Biaxial strain in the (0001) plane needed for a target volume per atom in WMo3S8 (P-6m2)

Target: volume per atom of WMo3S8 (P-6m2) at 17.6 Å³ ± 0.1 Å³. Variable: biaxial strain in the (0001) plane. Method PBE+D3(BJ), program unnamed. Runs are available only at -1, 0, +1 and +2 %.

First run at 0 % gives 17.3 Å³. +2 % was chosen next because stretching a crystal usually gives it more volume and the value so far is too low. It gives 17.9 Å³. A line through the last two results gives about +1.0 %. Nearest setting is +1 %, result 17.6 Å³. The result is close enough to 17.6 Å³. Search ends.